Among 9 crystals with the Heusler structure that contain germanium, one is sought whose Fermi velocity equals 10.111 ×10⁵ m/s to within 0.300 ×10⁵ m/s. Calculations with PBEsol in GPAW 26.7.0 are made for a single candidate at a time.

The volume per atom of each candidate is known from earlier calculations and is listed below.

```
candidate,volume per atom (Å³)
Ni2AgGe,12.729
Co2PtGe,12.541
Li2AgGe,14.755
Ni2HgGe,13.791
InAg2Ge,18.923
Co2NiGe,11.007
Co2PdGe,12.291
MnNi2Ge,11.720
InCo2Ge,13.315
```

For crystals with the Heusler structure that contain germanium, previous results indicate that the Fermi velocity is mostly higher where the volume per atom is larger, and the search makes use of this.

First to be calculated is MnNi2Ge, with a Fermi velocity of 3.980 ×10⁵ m/s.

Since the result is below the target, Li2AgGe is chosen next for its larger volume per atom of 14.755 Å³. Its result is 10.085 ×10⁵ m/s.

That matches the target of 10.111 ×10⁵ m/s to within tolerance, so this crystal is the one sought, found after two runs.